For NaS (P6_3/mmc), the question is which biaxial strain in the (11-20) plane brings the band gap to 1.690 eV, within 0.004 eV. Runs with SCAN in GPAW settle it. The geometry of each crystal comes from an earlier relaxation with PBEsol, which is a different method from the one used here. For this question the available settings are -3, -1.5, 0, +1.5 and +3 %, and the answer must be drawn from among them.

The search starts at 0 %, where the calculation gives 1.672 eV. Too low, then. To learn which way the value moves, a second run is made at -3 %, yielding 1.690 eV. The result meets the target of 1.690 eV within the tolerance, which ends the search after two runs.